This section looks for the biaxial strain in the (0001) plane at which the volume per atom of Hf2Ti2AlN3 (P-3m1) comes to 12.13 Å³ (to within 0.02 Å³). The calculations use PBEsol in Quantum ESPRESSO. Runs are possible at -0.75, 0, +0.75 and +1.5 % and at no other settings.

Starting at 0 %, we obtain 12.26 Å³.

The value so far is too high. Since stretching a crystal usually gives it more volume, the next setting to try is -0.75 %, which gives 12.14 Å³. The value lies inside the tolerance, so the search finishes with two runs.